Screening crystals of space group P4/mmm for a target transverse speed of sound

The 11 crystals of space group P4/mmm are searched for a transverse speed of sound of 2.29 km/s, within 0.10 km/s, by calculating one candidate at a time with r2SCAN in VASP.

Earlier calculations give the following values of mean nearest-neighbour distance for the candidates:

\begin{tabular}{lr}
\hline
candidate & mean nearest-neighbour distance (Å) \\
\hline
HfTiC2 & 2.245 \\
TiSF2 & 2.039 \\
ZrMoC2 & 2.245 \\
MnFe & 2.430 \\
CdHgS2 & 2.746 \\
HfCrN2 & 2.185 \\
Ga2CoIr & 2.567 \\
BaZr2PbO6 & 2.260 \\
CuPd2Sn & 2.773 \\
YScN2 & 2.357 \\
NiIrSi4 & 2.368 \\
\hline
\end{tabular}

In earlier results for crystals of space group P4/mmm, the transverse speed of sound is mostly lower where the mean nearest-neighbour distance is larger. Candidates are chosen accordingly. TiSF2 comes first and gives 4.47 km/s. Since the value is too high, the search moves to a larger mean nearest-neighbour distance: MnFe (2.430 Å), giving 4.25 km/s. Too high, hence a larger mean nearest-neighbour distance. CuPd2Sn, at 2.773 Å, gives 2.17 km/s. The last two results, joined by a straight line, reach the target at a mean nearest-neighbour distance of about 2.753 Å. Of the remaining crystals, CdHgS2 with 2.746 Å is closest. It gives 1.89 km/s. Contrary to the rule of thumb, the value for CdHgS2 departs from the target. Other factors than mean nearest-neighbour distance matter, and the search goes on. Since the value is too low, the search moves to a smaller mean nearest-neighbour distance: Ga2CoIr (2.567 Å), giving 2.27 km/s. This crystal meets the target 2.29 km/s within the tolerance and ends the search after five runs.